At which biaxial strain in the (001) plane does the mean nearest-neighbour distance of NbMo2CN2 (Pm) reach 2.0259 Å, within 0.0004 Å? We answered this with calculations using PBEsol in Quantum ESPRESSO 7.5. Calculations are available only at -3.6, -2.4, -1.2 and 0 %, so the answer is limited to these settings.

At -3.6 %, the starting point, the result is 2.0199 Å. So far the result is too low. Because stretching a crystal usually moves its atoms apart, the search continued with -2.4 % and obtained 2.0235 Å. A straight line through the last two runs reaches the target at about -1.6 %. The nearest available setting is -1.2 %, which gives 2.0257 Å. With this the target of 2.0259 Å is met within the tolerance, and the search is complete.

Taken together, the runs described above are shown in the table below in the sequence in which they were done.

```
strain (%)	mean nearest-neighbour distance (Å)
-3.6	2.0199
-2.4	2.0235
-1.2	2.0257
```